## Finding the biaxial strain in the (001) plane that brings Si4GeC3 (P-43m) to a chosen maximum zone-centre phonon frequency without LO shift

We look for the biaxial strain in the (001) plane that brings the maximum zone-centre phonon frequency without LO shift of Si4GeC3 (P-43m) to 674.77 cm⁻¹, within 2.00 cm⁻¹, using r2SCAN calculations in the unnamed code. We can compute the crystal only at -1.6, -0.8, 0, +0.8 and +1.6 %.

A first calculation at 0 % yields 665.05 cm⁻¹.

Too low. To find the direction, we add a run at -0.8 % and obtain 674.14 cm⁻¹. This one is within the tolerance, and the search finishes.